A target maximum zone-centre phonon frequency without LO shift among crystals of three elements

Using VASP 6.6.1 and PBE+U, the maximum zone-centre phonon frequency without LO shift of 13 crystals of three elements is calculated one candidate at a time until a value of 1223.20 cm⁻¹ within 20.00 cm⁻¹ is found. Each candidate is listed below with its known mean atomic mass.

| candidate | structure | mean atomic mass (u) |
|---|---|---|
| HfSnO3 | cubic perovskite | 69 |
| TaFeSb | half-Heusler | 120 |
| VFeSb | half-Heusler | 76 |
| BeCdF4 | Cmmm | 33 |
| Ce3ZrO8 | P4/mmm | 53 |
| CaCdF4 | Cmmm | 38 |
| MgZnO2 | P3m1 | 30 |
| CoAgO2 | R-3m | 50 |
| MgFeF4 | Cmmm | 26 |
| ZnCdO2 | P3m1 | 52 |
| Zn6WO8 | Fm-3m | 47 |
| NbFeSb | half-Heusler | 90 |
| GeCO4 | F-43m | 25 |

The choice is guided by earlier results for crystals of three elements, in which a higher mean atomic mass mostly came with a lower maximum zone-centre phonon frequency without LO shift.

For VFeSb, the first candidate, a maximum zone-centre phonon frequency without LO shift of 268.56 cm⁻¹ is obtained. As the last value lies below the target, GeCO4, with a lower mean atomic mass of 25 u, follows. It yields 1224.55 cm⁻¹. This result is close enough to 1223.20 cm⁻¹, and the crystal is taken as the one sought. In total, two runs were made.